# Search for a specified surface energy in films with (11-20) faces

Using PBEsol in Quantum ESPRESSO 7.5, we calculate the surface energy of 14 films with (11-20) faces one by one until a value of 2.1 J/m², within 0.1 J/m², is found. For each candidate, the mean nearest-neighbour distance from earlier calculations is given below.

\begin{tabular}{lrrr}
\hline
candidate & crystal structure & film & mean nearest-neighbour distance (Å) \\
\hline
Cd5Te4S(11-20) & R3m & 4.5 Å & 2.66 \\
MgZn2CdO4(11-20) & P3m1 & 8.3 Å & 1.95 \\
ZrTiN2(11-20) & P-6m2 & 4.6 Å & 2.01 \\
Hg2SeS(11-20) & P3m1 & 4.3 Å & 2.46 \\
Rb2PdC2(11-20) & P-3m1 & 8.0 Å & 2.08 \\
Zn3Cd2S5(11-20) & R3m & 3.9 Å & 2.28 \\
AlGa4As5(11-20) & R3m & 4.0 Å & 2.40 \\
MgTiIn2N4(11-20) & P-6m2 & 3.5 Å & 1.97 \\
LiNiSeS(11-20) & P3m1 & 6.9 Å & 2.27 \\
GaAlN2(11-20) & P3m1 & 7.9 Å & 1.86 \\
In2PN(11-20) & P3m1 & 3.8 Å & 2.16 \\
FeNi(11-20) & R-3m & 3.7 Å & 2.36 \\
Cd3HgTe3Se(11-20) & R3m & 9.1 Å & 2.71 \\
AlP(11-20) & wurtzite & 9.6 Å & 2.33 \\
\hline
\end{tabular}

The choice of candidates follows a trend from earlier results for films with (11-20) faces: a larger mean nearest-neighbour distance mostly comes with a lower surface energy.

1. For Zn3Cd2S5(11-20), the first candidate, the surface energy comes out as 0.4 J/m².
2. The value is too low. We therefore turn to GaAlN2(11-20), whose mean nearest-neighbour distance is smaller at 1.86 Å, and obtain 2.1 J/m².

This crystal meets the target, and no further candidates are examined.